This search looks for the biaxial strain in its plane at which the band gap of SnSe2 (single layer) hits 0.90 eV to within 0.01 eV, using PW91 as implemented in FLEUR. Before these calculations, all structures had been relaxed with PBEsol. Only -1.5, 0, +1.5 and +3 % are available as settings for a run.

The first run, at 0 %, gives 0.78 eV. We are below the target and do not yet know which way to move. So the next run is at −1.5 %, which gives 0.71 eV. From the last two runs, a straight line predicts the target at roughly +2.6 %. The nearest setting on offer is +3 %. It yields 0.90 eV. This is within the tolerance, and the search is complete after three runs.